# Search among crystals that contain lanthanum for a wanted volume per atom

Among 16 crystals that contain lanthanum, one with a volume per atom of 32.1 Å³ to within 0.8 Å³ was sought. Candidates were calculated one at a time with PBE in VASP 6.6.1. For each candidate, the known mean atomic mass is given in the following table.

| candidate | mean atomic mass (u) |
|---|---|
| LaMg2In9 (P-3m1) | 101.7 |
| LaYGa2O6 (R32) | 46.3 |
| LaB5C (P4mm) | 29.3 |
| LaDyRu6B3C (P-6m2) | 79.4 |
| La3PrCo8P8 (P4/mmm) | 63.8 |
| LaNbO4 (P2/c) | 49.3 |
| RbLaZrHfO6 (Amm2) | 59.0 |
| La2Pd3IrGe4 (P4mm) | 108.0 |
| LaPrMn4Si4 (P4/mmm) | 61.2 |
| Li6La2SeC2S (Cm) | 37.9 |
| La2Au2GeSn (P3m1) | 143.8 |
| La3MnNi3 (Cmcm) | 92.5 |
| La2ZnNi2B2 (C2/c) | 68.9 |
| La5FePb3 (P6_3/mcm) | 152.4 |
| LaSc3 (Fm-3m) | 68.4 |
| LaYSb2 (R-3m) | 117.8 |

Among crystals that contain lanthanum, a higher mean atomic mass has mostly gone with a larger volume per atom in earlier results, and the choice of candidates follows this trend.

To begin, LaB5C is taken, giving a volume per atom of 9.8 Å³. Since the value falls short, a candidate with a higher mean atomic mass comes next. That is La2Au2GeSn (143.8 u), which gives 25.4 Å³. Below target. Next is La5FePb3, chosen for its higher mean atomic mass (152.4 u), with the result 31.8 Å³. This matches 32.1 Å³ within the tolerance, and the search ends with this crystal.